One candidate at a time, the substitution energy of 10 germanium-doped crystals is calculated with SevenNet-0 in SevenNet until one comes to 3.4 eV within 0.1 eV. For each candidate, the change in volume per atom from earlier calculations is as follows.

| candidate | crystal structure | defect | change in volume (%) |
|---|---|---|---|
| AlInS3 | R32 | Ge-doped, cell of 30 atoms | 1.26 |
| Li2Mg3As2S | P4/mmm | Ge-doped, cell of 32 atoms | -0.07 |
| LiGaTe2 | I-42d | Ge-doped, cell of 40 atoms | 0.19 |
| Ca3Zn2Cu2P4 | P-3m1 | Ge-doped, cell of 33 atoms | 1.03 |
| Al3B5N8 | Cm | Ge-doped, cell of 32 atoms | 0.25 |
| Nb2C | CdI2 type | Ge-doped, cell of 27 atoms | 3.75 |
| AlPd | P2_13 | Ge-doped, cell of 32 atoms | 0.36 |
| Si2PbC3 | Imm2 | Ge-doped, cell of 30 atoms | 1.08 |
| In2O3 | R-3c | Ge-doped, cell of 30 atoms | -1.76 |
| Sc2GaInO6 | R3 | Ge-doped, cell of 40 atoms | -0.52 |

Earlier results suggest that, within germanium-doped crystals, the substitution energy is mostly higher where the change in volume per atom is larger. This informs the next choice. A first calculation, for Ge-doped AlInS3, gives 2.1 eV. Too low, so the search moves to a larger change in volume per atom and takes Ge-doped Nb2C, with 3.75 %. The result is 3.4 eV. That matches the target of 3.4 eV within the tolerance, so this is the crystal looked for, found after two runs.